The task is to determine at which biaxial strain in the (110) plane the in-plane stress of RbCl (CsCl type) comes to -0.39 GPa within 0.04 GPa. Each run is a PBEsol calculation in VASP. We are restricted to the settings -1, -0.5, +0.5 and +1 %, and no other runs can be performed.

A first calculation at +1 % yields 0.36 GPa. So far the value is too high. Since more stretching needs more tensile stress, the next setting should lie on the side that corrects this, and we therefore try -0.5 %, which gives -0.20 GPa.

From a linear estimate through the last two runs, the target should lie near -1.01 %. The closest setting on offer is -1 %, which gives -0.42 GPa. That is close enough to -0.39 GPa to meet the tolerance, and the search is therefore finished.

The following table brings the runs together in the order in which they were made, so the steps of the exercise can be followed at a glance.

```
strain (%)  in-plane stress (GPa)
1                            0.36
-0.5                        -0.20
-1                          -0.42
```